### Ge5Se3S2 (C2/m) with the pressure varied to match a required lattice parameter b

Using PBE in CP2K 2026.2, we searched for the pressure at which the lattice parameter b of Ge5Se3S2 (C2/m) equalled 3.9309 Å within 0.0020 Å. Calculations were limited to the settings 0, 0.5, 1 and 1.5 GPa.

The first run, at 0 GPa, gave 3.9527 Å.

At this stage the value was too high. It is known that pressure usually shortens the lattice parameters. The search therefore continued with 0.5 GPa, and the result was 3.9421 Å.

From the last two runs, a linear estimate put the target at about 1.03 GPa. The nearest setting we could use was 1 GPa. It gave 3.9319 Å.

The result was close enough to 3.9309 Å, within the tolerance, and the search stopped here.

All runs from this exercise are collected in the following table in the order in which they were made.

| pressure (GPa) | b (Å) |
|---|---|
| 0 | 3.9527 |
| 0.5 | 3.9421 |
| 1 | 3.9319 |